### Which share of Sc replaced by Mg yields the wanted density in Sc (hcp)

The goal is the share of Sc replaced by Mg at which Sc (hcp) has a density of 2.061 g/cm³, to within 0.060 g/cm³. Each run uses MACE-MPA-0 in MACE 0.3.16. The available settings are 0, 25, 50, 75 and 100 %. No others can be computed.

At 0 %, the result is 3.070 g/cm³.

The result is too high, and the first run sat at the edge of the range. So only one direction is left. Running 25 % gives 2.735 g/cm³.

Assuming a straight line through the last two runs, the target falls at about 75 %. The nearest setting, 75 %, gives 2.090 g/cm³.

This meets the target, 2.061 g/cm³, within the tolerance. The search took three runs.